The task was to find which of 9 crystals that contain oxygen has a density of 2.7 g/cm³, within 0.2 g/cm³. The density was calculated for one candidate at a time with PBE in VASP.

The mean atomic mass of each candidate was already known and is listed below.

```
candidate         structure  mean atomic mass (u)
KTaO3      cubic perovskite                  53.6
LiTaO2                 R-3m                  55.0
CaHfO                P4/mmm                  78.2
ZnO4                  Pm-3m                  25.9
Sn3O2                P4/nmm                  77.6
Nd4O                   Cmmm                 118.6
Sb2Te2O3               R-3m                  78.1
Be2Cd2O              P4/mmm                  51.8
Mg5O                 P4/mmm                  22.9
```

For crystals that contain oxygen, earlier results indicated that the density was mostly higher where the mean atomic mass was higher. The search made use of this. Sn3O2 was calculated first. Its density came out at 6.1 g/cm³. Since the value exceeded the target, ZnO4 was chosen for its lower mean atomic mass of 25.9 u. The result was 4.7 g/cm³. The value was above the target. Mg5O followed, with a lower mean atomic mass of 22.9 u, and yielded 1.1 g/cm³. The search was closed after three runs with no crystal found. The guiding rule and the results placed the required mean atomic mass between 22.9 u and 25.9 u. No remaining candidate had a mean atomic mass in that interval. The nearest value recorded was 1.1 g/cm³, for Mg5O.